For C (diamond), the question is which thickness of a hydrogen-capped film with (111) faces yields a minimum direct gap of 2.586 eV, within 0.020 eV. The answer is sought through PBEsol calculations performed with Quantum ESPRESSO. The structures used here are those obtained from an earlier relaxation with PBE. Results can be obtained at 4.1, 10.3, 16.5 and 22.7 Å. Intermediate or additional settings are not available.

The first run, at 4.1 Å, gives 3.086 eV. An extreme setting was used for the first run, and the resulting value exceeded the target. The remaining settings all lie on one side of it. Of these, 16.5 Å came next and gave 2.641 eV. Because the previous step fell short, the search proceeds further, to 22.7 Å. The value obtained is 2.587 eV. The value is sufficiently close to the target of 2.586 eV, and the search is complete after three runs.